## Screening of crystals that contain oxygen by volume per atom

Among 11 crystals that contain oxygen, one with a volume per atom of 9.87 Å³, within 0.30 Å³, was sought. Each candidate was calculated in turn with MACE-MPA-0 in MACE.

The mean atomic mass of each candidate was already known and is listed below.

```
candidate,mean atomic mass (u)
TaAlO4 (I4_1md),45.32
Fe5NiO8 (R-3m),33.28
Li4NbCu3O8 (C2/m),27.46
LaSbO3 (P2_1/m),61.73
ZrSi2GeO8 (Cmm2),29.00
CdHgC2O6 (R-3),43.30
LaTaSn2O6 (C2/m),65.33
La2O3 (Ia-3),65.16
Cr2MoO9 (Cmmm),28.66
AlInO3 (cubic perovskite),37.96
ScInAg2O4 (P-3m1),54.94
```

The choice was guided by earlier results for crystals that contain oxygen, in which a higher mean atomic mass mostly went with a larger volume per atom. The first candidate was Cr2MoO9, with a volume per atom of 14.46 Å³. The value was above the target. A lower mean atomic mass was needed, and Li4NbCu3O8, at 27.46 u, gave 9.99 Å³. That result was within the tolerance, and the search among the crystals ended with this one.